### Exercise: adjusting the strain along [1-100] under uniaxial stress to set the transverse strain of CsRbZrF6 (P-3m1)

The task is to find the strain along [1-100] under uniaxial stress at which CsRbZrF6 (P-3m1) has a transverse strain of 0.52 %, within 0.05 %. The calculations are carried out with PBEsol in VASP 6.6.1. The runs are restricted to -1.5, -0.75, +0.75 and +1.5 %, and no other settings can be used.

The first calculation is made at -0.75 % and gives 0.25 %.

At this stage the value is too low. We know that a crystal that is stretched in one direction usually shrinks across it, so we move to -1.5 % and obtain 0.52 %.

This result is close enough to the target, so no further runs are needed.